Search over biaxial strain in the (001) plane for a wanted strain normal to the plane of Ge7Sn (Cm)

The biaxial strain in the (001) plane at which the strain normal to the plane of Ge7Sn (Cm) reaches 1.974 %, within 0.200 %, was determined by calculations with GFN1-xTB in tblite. No runs can be made at settings other than -2, -1, +1 and +2 %.

At +2 %, the first run gave -1.825 %. It is known that a crystal that is stretched in a plane usually gets thinner across it. With the current value too low, the search was therefore moved to +1 %, where -0.930 % was found. By a linear estimate through the last two runs, about -2.2 % would be needed. At -2 %, the nearest setting available, 1.989 % was obtained. The target of 1.974 % is met within the tolerance, so no further runs were needed.